The search covers 14 crystals that contain calcium and seeks a density of 4.50 g/cm³, within 0.09 g/cm³, using LDA in VASP 6.6.1 for one candidate after another.

For every candidate, the mean atomic mass is already known and appears in the table.

```json
[
  {"candidate": "CaZrO3 (Pnma)", "mean atomic mass (u)": 35.9},
  {"candidate": "SrCaTi2O6 (I-42m)", "mean atomic mass (u)": 31.9},
  {"candidate": "CaHfO2F2 (R3m)", "mean atomic mass (u)": 48.1},
  {"candidate": "BaCaHf2O6 (Pm)", "mean atomic mass (u)": 63.0},
  {"candidate": "Na2CaH2Cl2 (P4/mmm)", "mean atomic mass (u)": 22.7},
  {"candidate": "CaFe2AsP (I4mm)", "mean atomic mass (u)": 51.5},
  {"candidate": "CaMoO4 (I4_1/a)", "mean atomic mass (u)": 33.3},
  {"candidate": "SrCaCuO3 (Imm2)", "mean atomic mass (u)": 39.9},
  {"candidate": "CaCeCuO4 (Aem2)", "mean atomic mass (u)": 44.0},
  {"candidate": "CaSnO3 (R3m)", "mean atomic mass (u)": 41.4},
  {"candidate": "Ca2HfSnO6 (P2_1/c)", "mean atomic mass (u)": 47.3},
  {"candidate": "CaTaNb2O6 (Amm2)", "mean atomic mass (u)": 50.3},
  {"candidate": "BaCaRu2O6 (I-42m)", "mean atomic mass (u)": 47.6},
  {"candidate": "Ca2TaBiO6 (I4/m)", "mean atomic mass (u)": 56.6}
]
```

Among crystals that contain calcium, a higher mean atomic mass mostly goes with a higher density, according to earlier results. The search uses this to choose candidates. SrCaCuO3 comes first and gives 5.16 g/cm³. Too high. A candidate with a lower mean atomic mass follows, namely CaZrO3 at 35.9 u, and yields 4.79 g/cm³. A linear estimate from the last two results places the target near a mean atomic mass of 32.8 u. The closest candidate left is CaMoO4, at 33.3 u, which yields 4.54 g/cm³. With this match, the search concludes after three runs.